In this exercise, the pressure is varied until the minimum optical phonon frequency of SiS2 (P2_1/c) lies within 1.00 cm⁻¹ of 107.39 cm⁻¹. The minimum optical phonon frequency is calculated with r2SCAN+D3(BJ) in the unnamed code. Keep in mind that calculations are possible at 0, 2, 4 and 8 GPa only.

A first calculation at 0 GPa yields 83.44 cm⁻¹. Since the starting setting was an extreme one and its result came out too low, the search can only move in one direction. Trying 2 GPa gives 93.66 cm⁻¹. The last two runs, joined by a straight line, point to about 4.7 GPa. At 4 GPa, the nearest setting available, the result is 99.87 cm⁻¹. Taking a straight line through the last two points, the target falls at about 6.4 GPa. Running at the nearest setting, 8 GPa, gives 106.72 cm⁻¹. The target of 107.39 cm⁻¹ is now met within the tolerance, and the search is complete.

The table below lists every run described above, in the order in which they were made.

```
pressure (GPa),min. optical phonon at Γ (cm⁻¹)
0,83.44
2,93.66
4,99.87
8,106.72
```